# Mo4Se7S (Pm): finding the strain along [100] under uniaxial stress that gives a target effective hole mass

The aim was an effective hole mass of 0.92 mₑ for Mo4Se7S (Pm), within 0.01 mₑ, by varying the strain along [100] under uniaxial stress. Calculations used r2SCAN+D3(BJ) in the unnamed plane-wave code. Only -2, -1, 0, +1 and +2 % are available as settings for the runs.

At −2 %, the result is 0.95 mₑ. The first run, at one end of the range of settings, gave a value above the target. All remaining settings lay on one side of it. We therefore ran 0 % next, which gave 0.90 mₑ. A straight line through the last two runs points to about −0.8 %. The run at −1 %, the nearest setting, gives 0.92 mₑ. This lies within the tolerance, which ends the search after three runs.